At what biaxial strain in the (0001) plane does the density of Mo2TeSeS2 (P3m1) come to 6.717 g/cm³ within 0.020 g/cm³? I determined this with PBE+D3(BJ) calculations in VASP. The available runs cover -2.4, -1.2, 0, +1.2 and +2.4 % and nothing in between.

The run at 0 % comes out at 6.602 g/cm³. At this point the value was too low, and it is known that stretching a crystal usually lowers its density. Following that, I tried −2.4 %, which gave 6.860 g/cm³. Drawing a straight line through the last two results puts the target at about −1.1 %. At −1.2 %, the nearest setting I can use, the result is 6.726 g/cm³. This result meets the target within the tolerance, and three runs were enough.